The task is to find which of 12 films that contain aluminium has an ionisation energy of 5.230 eV, to within 0.100 eV. Calculations with PW91 in SIESTA give the ionisation energy of one candidate at a time. All calculations start from structures that PBE had already relaxed.

The table below collects the band gap of every candidate, taken from earlier calculations.

| candidate | crystal structure | film | band gap (eV) |
|---|---|---|---|
| LiAlO2(001) | P4_12_12 | 4.7 Å | 3.51 |
| AlGaInAs3(010) | – | 10 Å, As at the surface | 0.88 |
| Sc3Al2BN6(11-20) | – | 9 Å, B at the surface | 0.79 |
| AlGa2As3(010) | Imm2 | 12.2 Å | 1.04 |
| Al5Ga5In5Sb6As9(010) | – | 10 Å, Sb at the surface | 0.35 |
| AlInSbAs(11-20) | R3m | 4.4 Å | 1.59 |
| KAlF4(100) | I-4m2 | 11.0 Å | 6.11 |
| ScAlInN3(11-20) | P3m1 | 7.9 Å | 0.34 |
| Al3GaInAs5(11-20) | R3m | 8.2 Å | 1.22 |
| AlP(110) | zinc blende | 11.7 Å | 1.27 |
| Sc3Al2GaN6(11-20) | – | 9 Å, Ga at the surface | 0.97 |
| AlBN2(11-20) | P3m1 | 8.6 Å | 2.75 |

For films that contain aluminium, earlier results link a larger band gap to a higher ionisation energy in most cases, and the search relies on this link.

1. We begin with AlInSbAs(11-20) and obtain 5.102 eV.
2. Too low, so we pick a crystal with a larger band gap. The choice is AlBN2(11-20), at 2.75 eV, which gives 5.153 eV.

This meets the target of 5.230 eV, so this crystal is the one sought.